### Search among films with (001) faces that contain silicon for a target work function

Target: work function of 3.624 eV, tolerance 0.020 eV. Candidates: 10 films with (001) faces that contain silicon. Method: PBEsol. Program: Quantum ESPRESSO. Calculations are made one candidate at a time.

Table: mean nearest-neighbour distance of each candidate, taken from earlier calculations.

| candidate | crystal structure | film | mean nearest-neighbour distance (Å) |
|---|---|---|---|
| ZrPtSi(001) | Pnma | 7.5 Å | 2.55 |
| HfPdSi(001) | Pnma | 7.5 Å | 2.55 |
| CrMoSi2(001) | P2_1 | 4.7 Å | 2.33 |
| HfTa2Si6(001) | C222 | 6.6 Å | 2.58 |
| Ni2SiGe(001) | P2_1/m | 17.0 Å | 2.29 |
| CoSi(001) | P2_13 | 8.8 Å | 2.29 |
| TiSi2(001) | Fddd | 4.3 Å | 2.47 |
| Si(001) | I4_1/amd | 12.4 Å | 2.44 |
| Ru2Si(001) | Pnma | 3.7 Å | 2.39 |
| SrSi2(001) | P4_332 | 8.1 Å | 2.62 |

In earlier results for films with (001) faces that contain silicon, crystals with a larger mean nearest-neighbour distance mostly had a smaller work function, and this is used to direct the search.

For CoSi(001), the first crystal calculated, the work function comes out as 4.598 eV. Above target. Selecting a larger mean nearest-neighbour distance: SrSi2(001), mean nearest-neighbour distance 2.62 Å, result 3.630 eV. This is the crystal that was looked for. No further candidates are examined.